Screening crystals that contain cadmium for a chosen value of longitudinal speed of sound

The question is which of 15 crystals that contain cadmium reaches a longitudinal speed of sound of 4.253 km/s within 0.080 km/s. Each candidate gets its own Stillinger-Weber calculation in LAMMPS.

The volume per atom of each candidate is known from earlier calculations:

```
candidate           volume per atom (Å³)
ZnCd2Hg3Te3S3 (Cm)                28.288
CdHg5Te2Se2S2 (C2)                28.705
Cd5Se2S3 (I-4m2)                  25.949
CdHg2Te2S (P3m1)                  30.572
ZnCd3Se4 (P-43m)                  26.398
ZnCd2Hg2Se5 (Imm2)                26.796
ZnCdHgTe3 (Cc)                    31.904
CdZnS2 (R3m)                      22.155
Zn2Cd3HgTe6 (Cm)                  31.957
Zn3CdSe2S2 (R3m)                  22.465
Cd5HgSeS5 (Cm)                    25.350
Cd4TeSeS2 (Pm)                    27.648
Cd7Se2S5 (R3m)                    25.625
Zn2Cd2SeS3 (P3m1)                 22.728
Zn3Cd3Te4Se2 (Pm)                 28.987
```

Among crystals that contain cadmium, a larger volume per atom has mostly gone with a lower longitudinal speed of sound in earlier results, so I let that guide which candidate to try.

The first candidate is Cd5Se2S3, and its longitudinal speed of sound comes out as 4.529 km/s.

Too high, so I move to a larger volume per atom and pick ZnCd2Hg2Se5 (26.796 Å³). The result is 3.617 km/s.

Going by a straight line through the last two results, the target lies near a volume per atom of 26.205 Å³. The closest remaining candidate is ZnCd3Se4, at 26.398 Å³, which gives 4.200 km/s.

This crystal meets the target within the tolerance, and I stopped after three runs.